Which of 9 crystals of space group P-3m1 that contain silicon has a density of states near the Fermi level of 0.362 states/eV per atom, within 0.010 states/eV per atom? The density of states near the Fermi level is calculated with PBEsol in Quantum ESPRESSO, one candidate at a time. The structures used here come from a prior relaxation with PBE.

Candidates, with their mean atomic mass as already known:

```json
[
  {"candidate": "Co2PdSi6", "mean atomic mass (u)": 44},
  {"candidate": "CdCu2SiO4", "mean atomic mass (u)": 41},
  {"candidate": "ZrHfIn2Si2", "mean atomic mass (u)": 93},
  {"candidate": "Co2RuSi6", "mean atomic mass (u)": 43},
  {"candidate": "HfTaIn2Si2", "mean atomic mass (u)": 108},
  {"candidate": "CoNi2Si6", "mean atomic mass (u)": 38},
  {"candidate": "ZnCu2SiO4", "mean atomic mass (u)": 36},
  {"candidate": "SiSn", "mean atomic mass (u)": 73},
  {"candidate": "Co2NiSi6", "mean atomic mass (u)": 38}
]
```

Previous results on crystals of space group P-3m1 that contain silicon indicate that the density of states near the Fermi level is mostly higher when the mean atomic mass is higher. This trend directs the search.

1. For HfTaIn2Si2, the first candidate, the density of states near the Fermi level is 0.489 states/eV per atom.
2. Too high. A crystal with a lower mean atomic mass is chosen, ZrHfIn2Si2 (93 u), and gives 0.751 states/eV per atom.
3. ZrHfIn2Si2 moved the value away from the target. The mean atomic mass is therefore not the only factor, and the search continues. Since the value is above the target, the search moves to a lower mean atomic mass. ZnCu2SiO4, at 36 u, yields 0.365 states/eV per atom.

This crystal is the one sought, and the search stops after three runs.